This search looked for a crystal among 9 crystals that contain sulfur with a band gap of 0.5 eV, within 0.1 eV. The band gap was computed one candidate at a time, with MGGAC in VASP. Before these calculations, all structures had been relaxed with r2SCAN+D3(BJ).

The known mean atomic mass of the candidates is listed in the next table.

```
candidate	structure	mean atomic mass (u)
ZrSeS	P2/m	67.4
TaS2	R-3m	81.7
ZrS2	CdI2 type	51.8
InS	P-6m2	73.4
PS2	C2/m	31.7
ZrTiSe2S2	Cm	60.2
TaWMo2S8	Imm2	67.8
CS2	rutile	25.4
InPS4	I222	45.7
```

Among crystals that contain sulfur, a higher mean atomic mass had mostly come with a smaller band gap in earlier results, so this trend was followed when picking candidates.

First, TaWMo2S8 was calculated, giving a band gap of 0.0 eV. This was too low, so a crystal with a lower mean atomic mass was chosen next: ZrTiSe2S2, whose mean atomic mass was 60.2 u. It gave 0.5 eV. This crystal was therefore the one sought, found after two runs.